## AlGaPN (R3m): adjusting pressure to reach a set change in volume per atom

We looked for the pressure at which AlGaPN (R3m) has a change in volume per atom of -2.902 %, to within 0.300 %, using PBE in VASP. Runs were only possible at 2, 4, 6 and 8 GPa.

We started at 4 GPa, which gave -3.642 %. The value was below the target. Since the direction was not yet known, we tried 6 GPa next and got -5.229 %. This moved away from the target. We went to the other side, to 2 GPa, and got -1.911 %. Neither 2 GPa nor 4 GPa gave a result within the tolerance, although -2.902 % lay between their results and no setting exists between them. The nearer one was 4 GPa, at -3.642 %. Interpolating linearly gave roughly 3.1 GPa for the target.